The question here is at which thickness of a film with (10-10) faces the ionisation energy of InSb (wurtzite) comes within 0.02 eV of 5.06 eV. I answered it with LDA calculations in CP2K. All calculations start from structures that I relaxed earlier with r2SCAN. Calculations are possible at 4, 8, 11.9 and 15.9 Å only, and at no other setting.

My first run was at 8 Å, and the result is 4.78 eV. The value is too low. With a single run the direction is not yet clear, so I tried 11.9 Å next, which gives 4.71 eV.

Wrong direction. On the other side, at 4 Å, the result is 5.05 eV. This is within the tolerance, so I ended the search here.